The question is which biaxial strain in the (001) plane gives Co3SiSn3 (Cm) a density of 8.087 g/cm³, to within 0.010 g/cm³. I answered it with PET-OMAD-S calculations in UPET 0.3.1. Runs are only available at -1, 0, +1 and +2 %.

At 0 % the result is 8.234 g/cm³. So far the result is too high. Because stretching a crystal usually lowers its density, the setting moves to +2 %, which gives 8.082 g/cm³. Close enough to 8.087 g/cm³, so that ends the search after two runs. Between the runs, exactly 8.087 g/cm³ corresponds to about +1.93 % by interpolation.